Screening crystals of four elements by their maximum zone-centre phonon frequency without LO shift

The goal is a maximum zone-centre phonon frequency without LO shift of 622 cm⁻¹, within 20 cm⁻¹, found among 14 crystals of four elements. The maximum zone-centre phonon frequency without LO shift of each candidate is calculated in turn with MACE-MPA-0 in MACE. From earlier calculations, we already know the volume per atom of every candidate. The table lists them.

| candidate | structure | volume per atom (Å³) |
|---|---|---|
| NaLiNi2O4 | P2/m | 9.26 |
| Hf2TiMoSi2 | P2_1/m | 16.73 |
| TaNbVN3 | Pm | 10.29 |
| SrCuPbO3 | Imm2 | 15.26 |
| MnZn5Te4Se2 | Cm | 27.97 |
| LuAlGaN3 | Imm2 | 10.55 |
| NiAg11Sn3Sb | Pm | 19.02 |
| Sc2AlRuO6 | R-3 | 10.73 |
| Al3CuPtIr | P4mm | 13.74 |
| LiMg2InS4 | I-42m | 23.23 |
| Li4MgRh2Pb | R3m | 16.07 |
| La2AlFeO6 | I4/m | 11.81 |
| Rb2LaLuS4 | C2/m | 28.78 |
| Mg4SiPbO8 | F-43m | 11.14 |

Earlier results for crystals of four elements show that those with a larger volume per atom mostly have a lower maximum zone-centre phonon frequency without LO shift. We use this to choose the next candidate.

For La2AlFeO6, the first candidate, the calculation gives 584 cm⁻¹. The result is too low. We move to LuAlGaN3, whose volume per atom is smaller at 10.55 Å³, and get 625 cm⁻¹. LuAlGaN3 meets the target with 625 cm⁻¹, after two runs.